**Tuning CaTiCd4Sb4 (P2/m) to a target transverse strain by way of the strain along [010] under uniaxial stress**

This search looks for the strain along [010] under uniaxial stress that brings the transverse strain of CaTiCd4Sb4 (P2/m) to -1.031 %, within 0.100 %, using PBEsol in VASP. We can run at -2.4, -1.2, +1.2 and +2.4 %, nothing in between.

Starting at +1.2 %: -0.492 %.

Current result too high, and a crystal that is stretched in one direction usually shrinks across it, so the search moves to +2.4 %. Result: -0.967 %. Target reached within the tolerance after two runs, so no further runs are needed.